Tuning the minimum direct gap of BiSbO4 (Cmmm) by strain along [010] under uniaxial stress

The aim is to determine at which strain along [010] under uniaxial stress the minimum direct gap of BiSbO4 (Cmmm) reaches 2.042 eV, within 0.004 eV. This is addressed with calculations at the TPSS level in VASP. Calculations are available only at 0, +0.8, +1.6 and +2.4 %.

A first calculation at 0 % yields 1.961 eV. A value that is too low at the very edge of the range leaves only one direction open. Accordingly, +0.8 % is tried next, with a result of 1.993 eV. On a linear estimate from the last two points, the target would be met at about +2.02 %. A run at +2.4 %, the nearest setting available, gives 2.043 eV. This is within the tolerance of the target, and the search ends here.